# Searching over the biaxial strain in the (010) plane for a wanted volume per atom of HfTi3O8 (C222)

For HfTi3O8 (C222), we want to find the biaxial strain in the (010) plane at which the volume per atom comes to 12.154 Å³, within 0.020 Å³. We answer this with calculations using PBEsol in GPAW. The settings available to us are limited to 0, +1.5, +3 and +4.5 %, so the search has to stay within these values.

To start, we run the calculation at 0 %. It gives 12.040 Å³. The value so far is too low. We know that stretching a crystal usually gives it more volume, so the next setting should lie on the side this points to. We try +3 %, which gives 12.278 Å³. If we draw a straight line through the last two results, it meets the target at roughly +1.4 %. We take the closest available setting, +1.5 %, and get 12.144 Å³. Because this is within the tolerance, the search is finished after three runs.